One at a time, 9 crystals that contain silicon are calculated with PET-MAD-S 1.6 in UPET 0.3.1 until one gives a mean nearest-neighbour distance of 1.67 Å within 0.03 Å. Below, the candidates are listed with their known mean atomic mass.

```json
[
  {"candidate": "Si3Ge", "structure": "R3m", "mean atomic mass (u)": 39},
  {"candidate": "CoIrSiGe", "structure": "P2_1", "mean atomic mass (u)": 88},
  {"candidate": "Si5Ge7", "structure": "Pm", "mean atomic mass (u)": 54},
  {"candidate": "Si9Ge2PbC12", "structure": "P3m1", "mean atomic mass (u)": 31},
  {"candidate": "SiSn2Pb", "structure": "P3m1", "mean atomic mass (u)": 118},
  {"candidate": "Si2SnO6", "structure": "C222", "mean atomic mass (u)": 30},
  {"candidate": "Cu2SiSeS2", "structure": "Imm2", "mean atomic mass (u)": 50},
  {"candidate": "HfSi2N4", "structure": "I-42d", "mean atomic mass (u)": 42},
  {"candidate": "Pd4SiGe3", "structure": "Pm", "mean atomic mass (u)": 84}
]
```

For crystals that contain silicon, earlier results show that a higher mean atomic mass mostly goes with a larger mean nearest-neighbour distance. This trend guides the choice of the next candidate.

First in line is HfSi2N4, with a mean nearest-neighbour distance of 1.78 Å.

Next is Si9Ge2PbC12, whose mean atomic mass of 31 u is lower. Its result is 1.91 Å.

For Si9Ge2PbC12, the value departs from the target despite the guidance from mean atomic mass. Other factors evidently matter, and the search goes on. Since the value is too high, Si2SnO6 is tried next, having a lower mean atomic mass of 30 u. It yields 1.65 Å.

Since this agrees with the target of 1.67 Å, the search ends with this crystal.